This section reports on a search among 12 films with (001) faces for one with an ionisation energy of 5.780 eV, with a tolerance of 0.100 eV. Each candidate is calculated in turn with PBE in Quantum ESPRESSO. The mean nearest-neighbour distance of each candidate is known from earlier calculations and is listed below.

| candidate | crystal structure | film | mean nearest-neighbour distance (Å) |
|---|---|---|---|
| Ti3S2O4(001) | – | 9 Å, S at the surface | 1.927 |
| RbF(001) | rock salt | 5.7 Å | 2.773 |
| LaNbO4(001) | I4_1/a | 14.7 Å | 1.969 |
| HfSnO4(001) | P2_1/c | 8.1 Å | 2.017 |
| GeO2(001) | Pbcn | 9.7 Å | 1.811 |
| CaSe(001) | rock salt | 14.9 Å | 2.946 |
| AgCl(001) | rock salt | 5.6 Å | 2.740 |
| PbS(001) | rock salt | 12.0 Å | 2.757 |
| Ba2HfO4(001) | I4/mmm | 13.6 Å | 2.280 |
| Lu2Sc2SO5(001) | – | 12 Å, S at the surface | 2.159 |
| NaLuO2(001) | I4_1/amd | 7.5 Å | 2.185 |
| Al4GeO8(001) | C2/m | 22.8 Å | 1.808 |

Within films with (001) faces, earlier results suggest that the ionisation energy is mostly lower where the mean nearest-neighbour distance is larger. The candidates are chosen with this in mind.

The first candidate is NaLuO2(001), whose ionisation energy comes out as 4.375 eV. Since the value falls short of the target, the next candidate was chosen with a smaller mean nearest-neighbour distance. This is Al4GeO8(001), at 1.808 Å, and the result was 6.581 eV. Joining the last two results by a straight line gives a mean nearest-neighbour distance of about 1.945 Å for the target. Among those left, Ti3S2O4(001) (1.927 Å) is nearest, and its result was 6.134 eV. The last two results, taken on a straight line, point to a mean nearest-neighbour distance of approximately 2.021 Å. This is best matched among the remaining crystals by HfSnO4(001), with 2.017 Å. The result was 6.546 eV. The result for HfSnO4(001) moved away from the target, contrary to the rule of thumb, which indicates that mean nearest-neighbour distance is not the only factor. The search continues. As the value is too high, the search moved to a larger mean nearest-neighbour distance, taking Lu2Sc2SO5(001) (2.159 Å). The outcome was 5.843 eV. This crystal meets the requirement, and the search is accordingly closed.